# Going through crystals that contain gallium to match an elastic constant C33

Let's search 11 crystals that contain gallium for one whose elastic constant C33 comes to 126.21 GPa, within 4.00 GPa, calculating one candidate at a time with PBE in SIESTA 5.4.2.

Here is the mean nearest-neighbour distance for every candidate, taken from earlier calculations:

```
candidate           mean nearest-neighbour distance (Å)
AlGa2AsP2 (P3m1)                                   2.42
Li5GaTeN2 (P4/mmm)                                 2.13
AlGa2SbP2 (P3m1)                                   2.44
AlGa2Sb3 (I-4m2)                                   2.70
GaP (R-3m)                                         2.32
GaP (wurtzite)                                     2.40
GaAlP2 (P-4m2)                                     2.39
AlGaSbP (R3m)                                      2.48
SrLi2Ga2 (I4/mmm)                                  2.74
GaAlP2 (P3m1)                                      2.39
Ga2HgTe4 (I-4)                                     2.72
```

Because earlier results for crystals that contain gallium show a larger mean nearest-neighbour distance mostly paired with a lower elastic constant C33, the mean nearest-neighbour distance guides which candidate to try.

The first candidate is AlGa2SbP2, and it gives 131.51 GPa.

That is too high, so a crystal with a larger mean nearest-neighbour distance comes next: AlGaSbP, with a mean nearest-neighbour distance of 2.48 Å. It gives 124.77 GPa.

Here we have it: this crystal is the one we wanted.